Using GPAW 26.7.0 with PBEsol, we search for the pressure at which the lattice parameter c of TaNbAl4Ni2 (Cm) equals 7.471 Å, allowing 0.007 Å. Runs can be performed at 0, 2.5, 5, 7.5 and 10 GPa, but not at any intermediate setting.

The first calculation, at 0 GPa, yields 7.580 Å.

The value we have is too high, and pressure usually shortens the lattice parameters. This places the next run at 5 GPa, which returns 7.502 Å.

The last two runs suggest, on a straight line, a setting of about 7.0 GPa. We use 7.5 GPa and get 7.469 Å.

This is within the tolerance, so the search ends here after three runs.